## Searching selenium vacancies in crystals that contain sulfur for a target defect formation energy

To find a defect formation energy of 2.029 eV within 0.050 eV among 14 selenium vacancies in crystals that contain sulfur, the candidates are calculated one by one with rev-vdW-DF2 in VASP 6.6.1.

The maximum shift of a host atom of the candidates, as obtained in earlier calculations, is summarised in the following table.

| candidate | crystal structure | defect | max. shift of a host atom (Å) |
|---|---|---|---|
| WMo2Se2S4 | P3m1 | Se vacancy (next to 3 Mo), cell of 35 atoms | 0.059 |
| Mo2Te2SeS | P3m1 | Se vacancy (site 1 of 2), cell of 35 atoms | 0.107 |
| Hf3Te3Se2S | P3m1 | Se vacancy (site 1 of 2), cell of 35 atoms | 0.048 |
| TaMoSe2S2 | P-6m2 | Se vacancy, cell of 23 atoms | 0.050 |
| ZrHfSn2Se4S4 | P3m1 | Se vacancy (site 3 of 4), cell of 35 atoms | 0.590 |
| NbW3Se6S2 | P3m1 | Se vacancy (site 5 of 6), cell of 35 atoms | 0.049 |
| NbMoSe2S2 | P-6m2 | Se vacancy, cell of 23 atoms | 0.048 |
| Mo4Se7S | P3m1 | Se vacancy (site 1 of 7), cell of 35 atoms | 0.049 |
| ZrTiSe2S2 | P-3m1 | Se vacancy, cell of 23 atoms | 0.028 |
| ZrSeS | P3m1 | Se vacancy, cell of 26 atoms | 0.305 |
| TaNbSeS3 | P3m1 | Se vacancy, cell of 23 atoms | 0.403 |
| HfTiSe2S2 | P2/m | Se vacancy, cell of 23 atoms | 0.349 |
| CdPbSeS | R3m | Se vacancy, cell of 27 atoms | 0.242 |
| W2Mo2Se7S | P3m1 | Se vacancy (site 1 of 7), cell of 35 atoms | 0.094 |

Within selenium vacancies in crystals that contain sulfur, earlier results link a larger maximum shift of a host atom to a smaller value of defect formation energy in most cases. The candidates are chosen accordingly.

For the Se vacancy in ZrTiSe2S2, the first candidate, the calculation gives 3.032 eV. The result lies above the target. The search therefore moves to the Se vacancy in ZrSeS, whose maximum shift of a host atom is larger at 0.305 Å, and obtains 2.965 eV. Too high a value calls for a larger maximum shift of a host atom, so the Se vacancy in ZrHfSn2Se4S4 (0.590 Å) follows. It gives 1.060 eV. A straight line through the previous two results reaches the target at a maximum shift of a host atom of about 0.445 Å. Calculating the Se vacancy in TaNbSeS3, the closest remaining candidate at 0.403 Å, gives 2.060 eV. This crystal fulfils the condition, which concludes the search.